The aim is to find, among 12 crystals that contain tantalum, a crystal whose density comes to 7.572 g/cm³ within 0.200 g/cm³. The density of one candidate at a time is calculated with PET-MAD-S 1.6+D3(BJ) in UPET 0.3.1.

The table below gives the mean atomic mass of each candidate, which was already known before the search began.

| candidate | structure | mean atomic mass (u) |
|---|---|---|
| MgTa2O6 | Pmn2_1 | 54 |
| TaAs | I4_1md | 128 |
| TaNbP2 | C2 | 84 |
| TaNbAl2O8 | Cm | 38 |
| LiTaO3 | P4/mbm | 47 |
| Ta2NiS5 | Cmcm | 73 |
| KLiTa2O6 | R32 | 50 |
| YTaO4 | P2_1 | 56 |
| TaNb3P4 | C2 | 73 |
| Rb2TaNbS6 | Fm-3m | 64 |
| TaVMo2O11 | R3m | 40 |
| TaReMo2S8 | Pmm2 | 68 |

For crystals that contain tantalum, earlier results show that the mean atomic mass and the density mostly rise together, with a higher mean atomic mass usually meaning a higher density. This pattern guided which candidates were tried.

The first candidate is KLiTa2O6, which gives 7.023 g/cm³.

Being below the target, this calls for a higher mean atomic mass. The next candidate is therefore YTaO4, whose mean atomic mass of 56 u leads to 7.844 g/cm³.

The last two results, joined by a straight line, point to a mean atomic mass of about 54 u. Since MgTa2O6 comes nearest among those left, with 54 u, it is calculated next and gives 7.639 g/cm³.

That result matches the target of 7.572 g/cm³, so this crystal is the one that was sought.